I wanted the share of Pd replaced by Ru at which Pd (fcc) has a lattice parameter a of 3.830 Å, to within 0.007 Å. To find it, I ran PBE in GPAW. Runs are possible at 0, 25, 75 and 100 % and at no other settings.

I started at 25 %, which gives 3.904 Å. The value is above the target. To see which direction lowers it, I ran 0 % next and got 3.942 Å. From a linear estimate over the last two runs, the target should be near 74 %. The nearest setting I can use is 75 %: 3.833 Å. This meets the target of 3.830 Å within the tolerance, and I stopped after three runs.